We determine the biaxial strain in the (110) plane at which Cd2SO (P4/mmm) attains a band gap of 0.544 eV to within 0.006 eV, using r2SCAN in the unnamed code. Calculations are available only at -1, -0.5, 0, +0.5 and +1 %.

Starting from 0 %, the calculation gives 0.604 eV. This is too high, and one run does not show which direction lowers it. A second run at −0.5 % gives 0.633 eV.

Drawing a straight line through the last two results points to about +1.03 %. The run at +1 %, closest to this, gives 0.542 eV. The result is close enough to the target of 0.544 eV, so no further runs are needed.